Search for the biaxial strain in the (10-10) plane at which SiO2 (P6_222) reaches a given minimum direct gap

At which biaxial strain in the (10-10) plane does the minimum direct gap of SiO2 (P6_222) reach 5.731 eV, within 0.020 eV? Calculations with optB88-vdW in SIESTA answer this. Calculations can be run at -2.4, -1.2, 0, +1.2 and +2.4 % and at no other settings.

The first run, at 0 %, gives 5.845 eV. This is too high, and one run does not show which way to go, so a second run is made at -2.4 %. It gives 5.936 eV.

A straight line through the last two runs reaches the target at about +3.0 %. The nearest available setting, +2.4 %, gives 5.603 eV. The target is bracketed by 0 % and +2.4 %. A run at +1.2 %, in between, gives 5.743 eV. This meets the target 5.731 eV within the tolerance. The search ends here, after four runs.